Task: find the pressure at which the lattice parameter a of Cu2O (Pn-3m) reaches 4.2007 Å, within 0.0040 Å. Each trial is a PBEsol calculation in VASP. Runs can only be set up at the following settings: 0, 3, 6 and 9 GPa.

At 0 GPa, the first run gives 4.2320 Å. So far the result is too high, and it is known that pressure usually shortens the lattice parameters. The search therefore continues with 6 GPa and obtains 4.1734 Å. Next, a linear estimate from the last two runs gives about 3.2 GPa, so the run is made at 3 GPa. It gives 4.2013 Å. That is close enough to 4.2007 Å to lie within the tolerance, so the search stops after three runs.

To summarise, the next table shows all of these runs in the order they were performed.

```
pressure (GPa)   a (Å)
0               4.2320
6               4.1734
3               4.2013
```